The search covers 8 crystals of space group P-6m2, with a target net spin moment per atom of 1.404 μB and a tolerance of 0.040 μB. The net spin moment per atom of one candidate at a time is calculated with PW91 in FLEUR. The calculations used structures previously relaxed with PBE. For each candidate, the density of states near the Fermi level from previous calculations is given in the table below.

```json
[
  {"candidate": "Co3Pd", "DOS within 0.2 eV of the Fermi level (states/eV per atom)": 1.023},
  {"candidate": "Fe3Pd", "DOS within 0.2 eV of the Fermi level (states/eV per atom)": 1.198},
  {"candidate": "Cr2BiP", "DOS within 0.2 eV of the Fermi level (states/eV per atom)": 0.542},
  {"candidate": "Cr2AsP", "DOS within 0.2 eV of the Fermi level (states/eV per atom)": 0.649},
  {"candidate": "Ni3Pd", "DOS within 0.2 eV of the Fermi level (states/eV per atom)": 2.114},
  {"candidate": "AlCo4Ge", "DOS within 0.2 eV of the Fermi level (states/eV per atom)": 1.612},
  {"candidate": "Ru4SiGe", "DOS within 0.2 eV of the Fermi level (states/eV per atom)": 1.308},
  {"candidate": "InCo4Ge", "DOS within 0.2 eV of the Fermi level (states/eV per atom)": 1.751}
]
```

Among crystals of space group P-6m2, those with a higher density of states near the Fermi level have mostly had a smaller net spin moment per atom in earlier results, and the search uses this as a guide.

The calculation for InCo4Ge, chosen first, gives a net spin moment per atom of 0.636 μB.

With the result too low, the search turns to a lower density of states near the Fermi level. Co3Pd, with 1.023 states/eV per atom, gives 1.377 μB.

This lies inside the tolerance, which identifies this crystal as the one sought.